**Setting the minimum direct gap of CdCl2 (R-3m) by biaxial strain in the (0001) plane**

Target: a minimum direct gap of 3.27 eV for CdCl2 (R-3m), to within 0.02 eV, by varying the biaxial strain in the (0001) plane. Calculations were done with PBE+D3 in VASP 6.6.1. Calculations can only be run at the following settings: 0, +1, +2 and +3 %.

The run at 0 % comes out at 3.58 eV.

Starting from an extreme setting gave a value above the target. That leaves only the settings on one side, and +2 % comes next, at 3.34 eV.

Linearly, the target should lie near +2.6 %. The closest setting available is +3 %, and it gives 3.22 eV.

3.27 eV falls between the results for +2 % and +3 %, two adjacent settings, but neither result is within the tolerance, so no setting qualifies. The best is +3 %, with 3.22 eV. A straight line between them meets the target at roughly +2.6 %.